We look for the share of Zn replaced by Cd that gives MgZn4O5 (Cm) a volume per atom of 15.99 Å³, within 0.20 Å³, using SevenNet-l3i5 calculations in SevenNet. Runs can only be set up at the following settings: 0, 25, 50, 75 and 100 %.

A first calculation at 50 % yields 14.03 Å³. Next, to find out which way to move from a value that is too low, we run at 25 %: 13.17 Å³. Wrong direction. On the other side, at 100 %, the result is 16.04 Å³. Since this is within the tolerance, no further runs are needed. In total the search took three runs. If one interpolates between the runs, 15.99 Å³ itself falls at about 98.8 %.

The table below lists every run described above, in the order in which they were made.

```
share replaced (%),volume per atom (Å³)
50,14.03
25,13.17
100,16.04
```